Calculations with PBEsol in VASP 6.6.1 were used to determine the strain along [100] under uniaxial stress at which NbVO4 (Cmmm) attains a density of states near the Fermi level of 0.684 states/eV per atom, within 0.006 states/eV per atom. Within this study, runs can be made at -3.6, -2.4, -1.2 and 0 % and at no other setting.

The first run, at 0 %, gives 0.564 states/eV per atom. -2.4 % was tried next, because the first run, made at the end of the range of settings, gave a value that was too low and left candidates on one side only. It gave 0.662 states/eV per atom. The last step went in the right direction but not far enough, so we continued to -3.6 %, which gives 0.681 states/eV per atom. Since this result is within the tolerance, no further runs were needed. In total, the search took three runs.